Screening crystals that contain rhenium for a chosen density

Here 13 crystals that contain rhenium are screened for a density of 19.0 g/cm³, with a tolerance of 0.5 g/cm³, by calculating one candidate after the other with PBEsol in Quantum ESPRESSO 7.5.

Below are the candidates together with their mean atomic mass, which is known already.

| candidate | mean atomic mass (u) |
|---|---|
| Nb2Re (Fmmm) | 124.01 |
| CsReO4 (I4_1/amd) | 63.85 |
| TiRe (CsCl type) | 117.04 |
| TiRePb2O6 (Fm-3m) | 74.45 |
| ScTaZnRe (F-43m) | 119.37 |
| V2ReW (Heusler) | 117.98 |
| ReMoO6 (P4mm) | 47.27 |
| ReC2 (P6_3/mmc) | 70.08 |
| Ba2LiReO6 (Fm-3m) | 56.38 |
| InAgPdRe (F-43m) | 128.83 |
| RuRe (R-3m) | 143.64 |
| NiRe3 (P6_3/mmc) | 154.33 |
| RuRe3 (Imm2) | 164.93 |

For crystals that contain rhenium, earlier results show that the density is mostly higher where the mean atomic mass is higher, so the search follows that trend.

For the first candidate, Ba2LiReO6, the calculated density is 7.1 g/cm³. The value falls short, so the next choice is NiRe3, whose mean atomic mass of 154.33 u is higher. Its result is 19.1 g/cm³. This is the one we were after, which ends the search after two runs.